Calculations at the MACE-MPA-0 level in MACE are used here to find at which biaxial strain in the (001) plane the density of Mg2P2O7 (C2/m) equals 3.080 g/cm³, within 0.006 g/cm³. We can run the calculations at -1.6, -0.8, 0, +0.8 and +1.6 %, and at no other settings.

At 0 %, the first result is 3.055 g/cm³.

So far the result is too low. It is known that stretching a crystal usually lowers its density. Following this, the search moves to −0.8 % and obtains 3.083 g/cm³.

Being within the tolerance, this result concludes the search.

By interpolation, the value would be exactly 3.080 g/cm³ at about −0.714 %.